The task is to find the strain along [0001] under uniaxial stress at which TaAl10Cu (R-3) has a transverse strain of 0.7 %, within 0.1 %. The runs use PBEsol in VASP 6.6.1. Runs can be done only at -2, -1, +1 and +2 %.

To begin, -1 % is tried, giving 0.4 %. The value so far is too low. Since a crystal that is stretched in one direction usually shrinks across it, the next setting is -2 %, which gives 0.7 %. The search therefore ends here, after two runs, with a result close enough to 0.7 %.